The question is at which pressure the mean nearest-neighbour distance of Si3Sn (P3m1) comes to 2.4075 Å, within 0.0010 Å. It is settled by PBEsol calculations run in GPAW. The settings open to us are limited to 0, 1, 2 and 3 GPa.

Starting at 0 GPa: 2.4179 Å. Current result too high, and pressure usually brings the atoms closer together, so the search moves to 2 GPa. Result: 2.3986 Å. The last two runs give a linear estimate of about 1.1 GPa. Nearest available: 1 GPa, with 2.4080 Å. This is within the tolerance, so the search ends.